Using LAK in VASP, we went through 8 crystals that contain nitrogen one candidate at a time, looking for one with a minimum direct gap of 3.75 eV, within 0.10 eV. The crystal structures had been relaxed with rev-vdW-DF2 before these calculations.

Below, the candidates are listed together with their known mean atomic mass.

| candidate | structure | mean atomic mass (u) |
|---|---|---|
| HgPI2N | Amm2 | 99.87 |
| ScBN2 | P3m1 | 20.95 |
| AlB5N6 | Cm | 13.76 |
| Al3B5N8 | C2 | 15.44 |
| CuBiNCl | R3m | 80.50 |
| GaN | P6_3/mmc | 41.87 |
| BSbN2 | P3m1 | 40.15 |
| BN | P6_3/mmc | 12.41 |

Among crystals that contain nitrogen, a higher mean atomic mass has mostly gone together with a smaller minimum direct gap in earlier results. This trend guides which candidate we try next. First in line is GaN. Its minimum direct gap is 2.08 eV. Being below the target, this calls for a candidate with a lower mean atomic mass. BN, at 12.41 u, gives 4.28 eV. A linear estimate from the two latest results points to a mean atomic mass around 19.51 u, and ScBN2 (20.95 u) is the nearest candidate still left. It gives 2.95 eV. From a linear estimate based on the last two results, the target corresponds to a mean atomic mass near 15.81 u. The closest remaining candidate is Al3B5N8 (15.44 u), which yields 3.77 eV. This is close enough to 3.75 eV to satisfy the tolerance, and we take this crystal as the result.